# Strain along [0001] under uniaxial stress and the minimum direct gap of ScInN2 (P-6m2)

Question: at which strain along [0001] under uniaxial stress does the minimum direct gap of ScInN2 (P-6m2) reach 0.441 eV, within 0.008 eV? Calculations with PBE in Quantum ESPRESSO answer it. Only the following settings are available: 0, +1.2, +2.4 and +3.6 %.

First run: 0 %, giving 0.531 eV. A value that is too high at an end setting leaves one direction open. The search takes that direction. +2.4 % gives 0.458 eV. Go further in the same direction. At +3.6 %, the result is 0.418 eV. The target of 0.441 eV sits between two neighbouring settings, +2.4 % and +3.6 %. Neither result is within the tolerance. The best available choice is +2.4 %, which gives 0.458 eV. A linear estimate places the target at about +2.9 %.